For Mn2Fe3Ni3Pt4 (Amm2), the aim is to find the strain along [001] under uniaxial stress at which the volume per atom comes to 13.49 Å³ within 0.01 Å³. Calculations with MACE-MPA-0, carried out in MACE, settle the matter. Runs are possible at no settings other than -3, -1.5, 0, +1.5 and +3 %, so the question can be answered only to within the spacing of this set.

The first run, at 0 %, gives 13.39 Å³.

It is known that stretching a crystal usually gives it more volume. With the current value too low, this fixes the side on which the search must continue, and the run with +3 % returned 13.49 Å³.

The result falls within the tolerance of the target, and the search is complete after two runs.